Which of 8 crystals of space group P6_3/mmc has a Young's modulus of 102.56 GPa, within 20.00 GPa, is determined by calculating the Young's modulus of one candidate at a time with AM05 in SIESTA. The mean nearest-neighbour distance of each candidate is known from earlier calculations and is listed below.

| candidate | mean nearest-neighbour distance (Å) |
|---|---|
| MoN2 | 1.62 |
| C | 1.54 |
| NbP | 2.43 |
| WN2 | 1.64 |
| ScN | 2.14 |
| Ge | 2.48 |
| Sn | 2.85 |
| ScSb | 2.87 |

Earlier results show that for crystals of space group P6_3/mmc the Young's modulus is mostly lower when the mean nearest-neighbour distance is larger. The choice of candidates follows this trend. The first candidate is WN2, with a calculated Young's modulus of 591.44 GPa. The result is too high. The next candidate therefore has a larger mean nearest-neighbour distance: NbP, at 2.43 Å, which gives 115.38 GPa. The result agrees with the target of 102.56 GPa within the tolerance, and this crystal is therefore the one that was sought.